Calculations with PBEsol in Quantum ESPRESSO determine at which biaxial strain in the (001) plane the minimum direct gap of CdTe (zinc blende) reaches 0.456 eV within 0.010 eV. The accessible settings are limited to 0, +1.2, +2.4 and +3.6 %.

The first run, at 0 %, gives 0.624 eV. The first run, at the limit of the available settings, gave too high a value. Only the settings on one side are left, and +2.4 % is tried next: 0.462 eV. The result matches the target of 0.456 eV within tolerance, and no further runs are needed.